Using AM05 in VASP, we calculate the mean nearest-neighbour distance of 10 crystals that contain manganese one at a time until one comes to 2.5485 Å, within 0.0100 Å.

Each candidate comes with a known mean atomic mass, as listed below.

| candidate | structure | mean atomic mass (u) |
|---|---|---|
| MnNi | CsCl type | 57 |
| MnFeNi5Pd | P4/mmm | 64 |
| LaMnPO | P4/nmm | 60 |
| Mn2CoRuGe2 | P-6m2 | 69 |
| Mn3Ge | P6_3/mmc | 59 |
| MnNi3 | Cu3Au type | 58 |
| MnB2 | P6/mmm | 26 |
| MnAl2FeSn2 | P-4m2 | 67 |
| MnPtSb | half-Heusler | 124 |
| MnPdGe | P-62m | 78 |

Previous results for crystals that contain manganese point to a simple trend, in which those with a higher mean atomic mass mostly also have a larger mean nearest-neighbour distance. The choice of candidates follows this trend.

1. The first candidate is MnNi3, and its mean nearest-neighbour distance comes out as 2.4748 Å.
2. The result is below the target, so we pick a crystal with a higher mean atomic mass. Mn2CoRuGe2, at 69 u, gives 2.4286 Å.
3. The rule of thumb fails for Mn2CoRuGe2, whose result lies further from the target. So the mean atomic mass is not all that counts. We continue. To bring the result up, we choose MnPdGe, whose mean atomic mass is higher at 78 u. The calculation gives 2.5453 Å.

This is the crystal we were looking for, and the search ends here.